Among 15 crystals that contain niobium, one with a formation energy of -1.16 eV/atom (tolerance 0.10 eV/atom) is sought. Each candidate is calculated separately, PBE in Quantum ESPRESSO.

The table lists the mean nearest-neighbour distance of each candidate, taken from earlier calculations.

```
candidate,structure,mean nearest-neighbour distance (Å)
Zr2NbN3,P-3m1,2.258
Nb2SiN3,P-3m1,2.073
NbInO4,Cmmm,2.018
TiNbAl2Co4,P-4m2,2.521
Li2TaNbO6,P4/mmm,2.132
TiNb3Co8,P-4m2,2.497
Nb2CO,P-6m2,2.251
K2TaNbO6,P4/mmm,2.178
Ta2NbN3,P-62c,2.088
NbAs,I4_1md,2.633
Ba3SrNb2O9,P6_3/mmc,2.172
Zr2NbGe6,C222,2.735
NbMo,P4/mmm,2.782
Ba4Zr2TiNbO12,I4/mmm,2.221
Nb2CN,Imma,2.195
```

For crystals that contain niobium, earlier results link mean nearest-neighbour distance and formation energy: where the mean nearest-neighbour distance is larger, the formation energy is mostly higher as well. This sets the order of the search. NbAs is calculated first and gives -0.68 eV/atom. To bring the value down, TiNbAl2Co4 is chosen for its smaller mean nearest-neighbour distance (2.521 Å). Result: -0.29 eV/atom. The rule of thumb fails for TiNbAl2Co4: its result moved away from the target. So mean nearest-neighbour distance is not the only factor. The search goes on. To bring the value down, Nb2CO is chosen for its smaller mean nearest-neighbour distance (2.251 Å). Result: -1.17 eV/atom. This crystal matches the target within the tolerance, which ends the search after three runs.